The question addressed was at which biaxial strain in the (001) plane the volume per atom of Cs2CdPbCl6 (P4/mmm) attains 32.562 Å³, within 0.040 Å³. It was answered by PBEsol calculations performed with VASP. The accessible settings are restricted to -0.5, 0, +0.5 and +1 %, and no runs are possible at any other value.

The search was started at -0.5 %. The result was 31.778 Å³. A value that is too low has been obtained up to this point. Since stretching a crystal usually gives it more volume, the setting 0 % is selected next, and the result is 32.031 Å³. A straight line through the last two runs reaches the target at about +1.05 %. The nearest available setting, +1 %, was used next and gave 32.544 Å³. This lies within the tolerance, and the search is ended.

All runs described above are listed in the table below in the order in which they were performed.

| strain (%) | volume per atom (Å³) |
|---|---|
| -0.5 | 31.778 |
| 0 | 32.031 |
| 1 | 32.544 |